Which of 9 crystals of two elements had a band gap of 1.318 eV, within 0.200 eV? To find out, we calculated the band gap of one candidate at a time, using HSE06+D3(BJ) in the unnamed code. Before these calculations, the crystal structures had been relaxed with PBE. We already had the mean atomic mass of all candidates, as shown in the table below.

| candidate | structure | mean atomic mass (u) |
|---|---|---|
| SiO2 | rutile | 20.03 |
| SnC | R3m | 65.36 |
| Al2O3 | R-3 | 20.39 |
| Al2O3 | R3m | 20.39 |
| Nb2S5 | C2 | 49.44 |
| HfO2 | P2_1/c | 70.16 |
| Ga2O3 | R-3c | 37.49 |
| Al2O3 | R-3c | 20.39 |
| GaP | wurtzite | 50.35 |

We used a trend seen in earlier results for crystals of two elements: those with a higher mean atomic mass mostly had a smaller band gap. This guided which candidate we picked. The search started with GaP. The calculation gave 2.077 eV. The last value was too high, so we looked for a higher mean atomic mass. With 65.36 u, SnC fit, and it gave 1.505 eV. This was the crystal we had been looking for, so the search stopped here.